We wanted to find the strain along [11-20] under uniaxial stress at which the transverse strain of Hf2Mo2CN3 (P-6m2) came to 0.742 %, within 0.070 %, and answered this with PET-MAD-S 1.6 calculations in UPET. Runs could be carried out only at -3, -1.5, +1.5 and +3 %, so the search was restricted to these settings.

We began at +3 % and obtained -0.685 %. Given a value that was too low, and given that a crystal that is stretched in one direction usually shrinks across it, the search moved to -1.5 %. The calculation returned 0.350 %.

Drawing a straight line through the last two results, we estimated the target at about -3.2 %. We ran at -3 %, the nearest available setting, and obtained 0.717 %. This was within the tolerance of the target, and the search ended after three runs.